The task is to find, among 13 crystals that contain silicon, a crystal with a formation energy of -1.3957 eV/atom, to within 0.0800 eV/atom, calculating one candidate at a time with SevenNet-0 in SevenNet. To start with, this is the mean nearest-neighbour distance of each candidate from earlier calculations:

\begin{tabular}{lr}
\hline
candidate & mean nearest-neighbour distance (Å) \\
\hline
SiGe2PbO8 (P3m1) & 1.71 \\
Si10GeSn4C (Cm) & 2.30 \\
Ag2HgSiTe3O (Cm) & 2.29 \\
Si5SnC6 (C2) & 1.92 \\
Co3PdSi2Ge2 (Pm) & 2.34 \\
Mg2SiGeSn2O10 (Cm) & 1.92 \\
TiMo2Si2C5 (R3m) & 1.95 \\
TiSi2GeN4O2 (P1) & 1.73 \\
SiGe (wurtzite) & 2.43 \\
TiSiO4 (Cmc2\_1) & 1.66 \\
HfSiGePbO8 (P-1) & 1.88 \\
Ni4Si3Ge (Pmc2\_1) & 2.31 \\
Ca2MnFeSi2 (P-4m2) & 2.58 \\
\hline
\end{tabular}

Earlier results for crystals that contain silicon show that a larger mean nearest-neighbour distance mostly goes with a higher formation energy, and we use that to pick the next candidate.

1. First up is TiSiO4, which gives -2.9599 eV/atom.
2. We're below the target, so we pick Ag2HgSiTe3O, whose mean nearest-neighbour distance of 2.29 Å is larger. That gives -0.3824 eV/atom.
3. A straight line through the last two results puts the target at a mean nearest-neighbour distance of about 2.04 Å. Among the candidates left, TiMo2Si2C5 comes nearest with 1.95 Å, and it gives -0.0273 eV/atom.
4. That went the wrong way: TiMo2Si2C5 takes us further from the target, which shows the mean nearest-neighbour distance alone doesn't decide it. We keep going. We're above the target, so we pick SiGe2PbO8, whose mean nearest-neighbour distance of 1.71 Å is smaller. That gives -1.5571 eV/atom.
5. Drawing a straight line through the last two points, the target should sit near a mean nearest-neighbour distance of 1.74 Å. The closest remaining candidate is TiSi2GeN4O2, at 1.73 Å, which gives -1.4269 eV/atom.

That settles it: this crystal is the one we were looking for.